## Screening crystals of space group R-3m that contain nitrogen for elastic constant C13

To find which of 9 crystals of space group R-3m that contain nitrogen has an elastic constant C13 of 101.79 GPa within 3.00 GPa, candidates are calculated singly with HSE06 in the unnamed code. Below is the mean nearest-neighbour distance of each candidate, taken from earlier calculations.

| candidate | mean nearest-neighbour distance (Å) |
|---|---|
| Nb2AlN | 2.35 |
| GaIn4N5 | 2.27 |
| Ti3N2 | 2.08 |
| Sc4GaN5 | 2.21 |
| Ca3MgC4N8 | 1.51 |
| MgZn3C4N8 | 1.46 |
| Al4GaN5 | 2.03 |
| Hf2AlN | 2.41 |
| MgSn3C4N8 | 1.53 |

For crystals of space group R-3m that contain nitrogen, earlier results link the mean nearest-neighbour distance to the elastic constant C13: where the mean nearest-neighbour distance is larger, the elastic constant C13 is mostly higher. The choice of candidates follows this. MgZn3C4N8 comes first and gives an elastic constant C13 of 74.15 GPa. The result falls short of the target. Al4GaN5, whose mean nearest-neighbour distance is larger at 2.03 Å, follows and gives 68.38 GPa. Contrary to the rule, Al4GaN5 leads away from the target. The mean nearest-neighbour distance alone does not decide the outcome, and the search continues. With the value too low, the next candidate is Hf2AlN, with a larger mean nearest-neighbour distance (2.41 Å). It yields 103.60 GPa. This crystal meets the target of 101.79 GPa, so the search stops here.